**ZnTe (zinc blende): solving for the share of Zn replaced by Cd at a wanted mean nearest-neighbour distance**

Target: mean nearest-neighbour distance of ZnTe (zinc blende) equal to 2.806 Å within 0.009 Å, varying share of Zn replaced by Cd. Method PBEsol, code VASP 6.6.1. There are no runs outside 0, 25, 50, 75 and 100 %, so intermediate settings cannot be checked.

Starting at 25 % gives 2.659 Å.

The value is below target. To find the direction, a second run at 50 % gives 2.684 Å.

The change was in the right direction but too small. A run at 75 % gives 2.708 Å.

That step went the right way but not far enough, so next is 100 %: 2.811 Å.

That is within the tolerance of the target, so the search stops here after four runs.

For exactly 2.806 Å, interpolation between the runs gives about 98.8 %.